## Finding the biaxial strain in the (0001) plane that gives Mg2Zn5CdSe8 (R3m) a chosen density

The task: find the biaxial strain in the (0001) plane at which Mg2Zn5CdSe8 (R3m) has a density of 4.79 g/cm³, within 0.01 g/cm³. We calculate with PBEsol in SIESTA 5.4.2. The answer has to come from a fixed set of settings, because runs are possible only at -3, -2, -1 and 0 %.

Our first setting is 0 %. It gives 4.73 g/cm³. So far the result is too low. We know that stretching a crystal usually lowers its density. This points us to −1 %, and the run there gives 4.79 g/cm³. The result matches 4.79 g/cm³ within the tolerance, which ends the search.